The aim was to find which of 8 films that contain selenium had an electron affinity of 4.4 eV, within 0.1 eV. The electron affinity was calculated with PBE+D4 in VASP for one candidate at a time. These calculations were performed on structures relaxed in advance with PBE. The table below gives the band gap of every candidate, as known from previous calculations.

```
candidate       crystal structure                    film  band gap (eV)
BaSe(110)               rock salt                  18.9 Å           1.67
Mg5TeSe3S(100)               Imm2                   8.6 Å           2.02
Cd2SeS(11-20)                R-3m                   7.9 Å           0.27
Bi2Se3(001)                  Pnma                  22.9 Å           1.01
In2Se3(100)                  Imm2                   8.3 Å           1.53
Zn3Se2S(11-20)               P3m1                   8.0 Å           2.02
Zn2CdSeS2(100)               Imm2                   8.0 Å           1.85
Si5Se2O8(001)                   –  9 Å, Se at the surface           2.39
```

The choice of candidates was guided by earlier results for films that contain selenium, in which the electron affinity was mostly smaller where the band gap was larger. BaSe(110) was calculated first, and its electron affinity was found to be 2.2 eV. Being too low, the result led to the choice of Cd2SeS(11-20), a crystal with a smaller band gap of 0.27 eV, which yielded 4.9 eV. As the value exceeded the target, the next candidate was Bi2Se3(001), whose band gap was larger at 1.01 eV. The result was 4.4 eV. This crystal matched the target of 4.4 eV, and the search ended after three runs.